Tuning the strain normal to the plane of ScIn3N4 (P3m1) by biaxial strain in the (0001) plane

Sought: the biaxial strain in the (0001) plane that gives ScIn3N4 (P3m1) a strain normal to the plane of 1.1 % ± 0.2 %. Method: PBEsol. Program: GPAW 26.7.0. Calculations are available only at -1.6, -0.8, +0.8 and +1.6 %.

Run 1: +1.6 %, result -1.7 %.

It is known that a crystal that is stretched in a plane usually gets thinner across it. As the value so far is too low, the search continued with -0.8 %. The result was 0.8 %.

A further step in the same direction, to -1.6 %, gives 1.6 %.

No setting meets the tolerance. The neighbouring settings -1.6 % and -0.8 % bracket the target 1.1 %, but neither result is close enough. The closest is -0.8 %, with 0.8 %. Linear interpolation between the two results reaches the target at about -1.10 %.